The question is which of 10 crystals that contain calcium reaches a maximum zone-centre phonon frequency without LO shift of 3766 cm⁻¹ within 100 cm⁻¹. Calculations with PBE+D3(BJ) in Quantum ESPRESSO address one candidate at a time.

The volume per atom of each candidate is known from earlier calculations:

| candidate | structure | volume per atom (Å³) |
|---|---|---|
| CaSe | rock salt | 25.27 |
| CaBiS2F | P4/nmm | 21.12 |
| RbCaBr3 | cubic perovskite | 35.94 |
| CaZnCl4 | P2/m | 24.41 |
| Ca2H2BrCl | P4mm | 17.50 |
| CaO2 | I4/mmm | 12.15 |
| CaH2O2 | P-3m1 | 10.64 |
| CaMgH4O4 | C2/m | 9.32 |
| CaF2 | fluorite | 13.61 |
| CaSe2 | I4/mmm | 25.13 |

Earlier results for crystals that contain calcium show that those with a larger volume per atom mostly have a lower maximum zone-centre phonon frequency without LO shift. This guides the choice of candidates. First candidate: CaO2. Its maximum zone-centre phonon frequency without LO shift is 891 cm⁻¹. Below target. CaMgH4O4, whose volume per atom is smaller at 9.32 Å³, gives 3818 cm⁻¹. This is the crystal that was sought. The search ends.